At which pressure does YH2F (P4/mmm) reach a minimum direct gap of 2.284 eV, within 0.020 eV? We answer this with PBEsol calculations in ABINIT. We can run at 0, 1.5, 3 and 6 GPa only.

Starting at 0 GPa, the calculation yields 2.362 eV. Starting from an extreme setting left just one direction open once the first value proved too high. Next in line is 1.5 GPa, which yields 2.275 eV. That is close enough to the target of 2.284 eV, and the search stops here.